## K2Te (antifluorite): pressure required for a given volume per atom

This search determined the pressure at which the volume per atom of K2Te (antifluorite) equalled 39.5 Å³ within 0.4 Å³, using r2SCAN in VASP. The runs were restricted to the following settings: 0, 1, 2, 3 and 4 GPa.

A first calculation at 0 GPa yielded 45.7 Å³. The value so far was too high. Since pressure lowers the volume per atom, the next run used 2 GPa, which gave 41.0 Å³. The straight line through the two most recent results crossed the target near 2.6 GPa. At 3 GPa, the nearest available setting, the result was 39.3 Å³. The result lay within the tolerance around the target of 39.5 Å³, so no further run was made.